## Setting the mean nearest-neighbour distance of TiSn2S6 (single layer) through the biaxial strain in its plane

For TiSn2S6 (single layer), the biaxial strain in its plane is sought at which the mean nearest-neighbour distance equals 2.481 Å within a tolerance of 0.001 Å. The calculations use LDA in CP2K 2026.2. At settings other than -1.5, -0.75, 0, +0.75 and +1.5 %, no runs could be done.

Starting at 0 %, one obtains 2.469 Å. It is known that stretching a crystal usually moves its atoms apart. With the current value too low, the search therefore moves to +1.5 %, where the result is 2.481 Å. The deviation from the target is now within the tolerance, and the search is concluded.